Search among boron-doped crystals that contain nitrogen for a specified change in volume per atom

Which of 9 boron-doped crystals that contain nitrogen has a change in volume per atom of -1.682 %, to within 0.100 %? Candidates are calculated one after another with r2SCAN in VASP.

Previous calculations give the following values of the distance to the site's neighbours for the candidates.

```
candidate     crystal structure                     defect  mean distance to neighbours (Å)
ZrTi2CN2                   I4mm  B-doped, cell of 30 atoms                            2.250
ZrHfN2                   P4/mmm  B-doped, cell of 32 atoms                            2.280
Hf4CN3                    Pm-3m  B-doped, cell of 32 atoms                            2.282
Si2SnN4                  P2_1/m  B-doped, cell of 28 atoms                            1.629
Si5SnN8                      Pm  B-doped, cell of 28 atoms                            1.681
CaCN2                      R-3m  B-doped, cell of 32 atoms                            1.329
Si3Ge3N8                   Imm2  B-doped, cell of 28 atoms                            2.004
Ti4CN3                     R-3m  B-doped, cell of 32 atoms                            2.157
Mg4Si2GeSnN8                 P1  B-doped, cell of 32 atoms                            1.619
```

In earlier results for boron-doped crystals that contain nitrogen, those with a larger distance to the site's neighbours have, for the most part, a larger change in volume per atom. The selection of candidates takes this into account.

B-doped Ti4CN3 is taken as the starting candidate, and its change in volume per atom is found to be 0.702 %. With the value too high, B-doped Mg4Si2GeSnN8 is chosen next for its smaller distance to the site's neighbours of 1.619 Å. The calculation returns -1.746 %. This lies within the tolerance around the target of -1.682 %, so this crystal is the one sought. The search required two runs.